Which of these 9 crystals of three elements has a maximum zone-centre phonon frequency without LO shift of 473.22 cm⁻¹, to within 50.00 cm⁻¹? We find out by calculating candidates one after another with PET-OMat-S+D3(BJ) in UPET. For each candidate, the mean nearest-neighbour distance from earlier calculations is listed below.

| candidate | mean nearest-neighbour distance (Å) |
|---|---|
| GaIn5P6 (Pm) | 2.484 |
| Ga4In3Sb7 (R3m) | 2.694 |
| InB5N6 (P-62m) | 1.518 |
| ZrHfSe4 (I-4m2) | 2.640 |
| B5SbN6 (Amm2) | 1.521 |
| MgVO3 (Cmcm) | 1.849 |
| InB7N8 (Cmm2) | 1.491 |
| TiSn2S6 (C2/m) | 2.502 |
| Hf2GeN4 (Pm) | 1.949 |

For crystals of three elements, earlier results point to a trend: as the mean nearest-neighbour distance goes up, the maximum zone-centre phonon frequency without LO shift mostly goes down. So a larger mean nearest-neighbour distance suggests a lower maximum zone-centre phonon frequency without LO shift, and we pick accordingly.

The first candidate is InB7N8, and its maximum zone-centre phonon frequency without LO shift comes out at 1546.67 cm⁻¹.

Since the value is too high, we try GaIn5P6, which has a larger mean nearest-neighbour distance of 2.484 Å. Result: 347.72 cm⁻¹.

We fell short, so the next pick has a smaller mean nearest-neighbour distance. That is Hf2GeN4, with 1.949 Å, giving 871.01 cm⁻¹.

No hit this time. With a target of 473.22 cm⁻¹ and the rule we searched by, the mean nearest-neighbour distance we need lies between 1.949 Å and 2.484 Å, and none of the untried candidates falls inside it. This is after three runs. The closest value on record is GaIn5P6's, 347.72 cm⁻¹.